## Searching crystals that contain barium for a target minimum direct gap

Which of 8 crystals that contain barium had a minimum direct gap of 4.328 eV, within 0.100 eV? To find out, we calculated the minimum direct gap of one candidate at a time, using rev-vdW-DF2 in VASP. The structures used here came from an earlier relaxation with PBEsol.

We already had the mean atomic mass of all candidates, as shown in the table below.

```
candidate                  mean atomic mass (u)
BaHgF4 (R-3m)                              69.0
BaMgF4 (R-3m)                              39.6
BaCdF4 (R-3m)                              54.3
Ba2LaSbO6 (C2/m)                           63.1
Ba2CdB6O12 (R-3)                           30.7
Ba2SrF6 (P-3m1)                            52.9
BaSnO3 (cubic perovskite)                  60.8
BaZnF4 (R-3m)                              46.5
```

Among crystals that contain barium, a higher mean atomic mass had mostly gone together with a smaller minimum direct gap in earlier results. This pattern helped us decide which candidate to try.

1. We started with BaHgF4. Its minimum direct gap was 2.416 eV.
2. This was too low, so next we chose a crystal with a lower mean atomic mass: BaCdF4, whose mean atomic mass is 54.3 u. It gave 4.299 eV.

This was the crystal we had been looking for, so the search stopped here.